### Screening crystals that contain arsenic for a given density

The goal is a crystal with a density of 4.828 g/cm³. A deviation of up to 0.100 g/cm³ is accepted. There are 10 crystals that contain arsenic to choose from. We calculate them one by one with MACE-MPA-0 in MACE. The table below gives the known mean atomic mass of each candidate.

```
candidate           mean atomic mass (u)
In2SbAs (Pmn2_1)                   106.6
Al3Ga2Sb4As (Imm2)                  78.2
Li3As (P6_3/mmc)                    23.9
Al2Ga2SbAs2P (Cm)                   62.0
Al2SbAs (Pmn2_1)                    62.7
Al4Ga4Sb3As5 (Pm)                   70.4
Al3AsP2 (P-3m1)                     36.3
BaBiAsO6 (P312)                     57.5
Mn3Co3AsP2 (P-62m)                  53.2
Al4As2PN (R3m)                      37.8
```

Earlier work on crystals that contain arsenic shows a trend. A higher mean atomic mass mostly comes with a higher density. The next candidate is chosen with this in mind. The search begins with Al4Ga4Sb3As5, which gives a density of 4.542 g/cm³. Too low. The next candidate should have a higher mean atomic mass. Al3Ga2Sb4As, at 78.2 u, gives 4.555 g/cm³. The value falls short of the target. A higher mean atomic mass is called for. In2SbAs has 106.6 u and gives 5.392 g/cm³. The target was 4.828 g/cm³. By the data and the search rule, the wanted mean atomic mass lies between 78.2 u and 106.6 u. None of the remaining candidates lies in this range. The closest was Al3Ga2Sb4As, at 4.555 g/cm³. So the search found no crystal.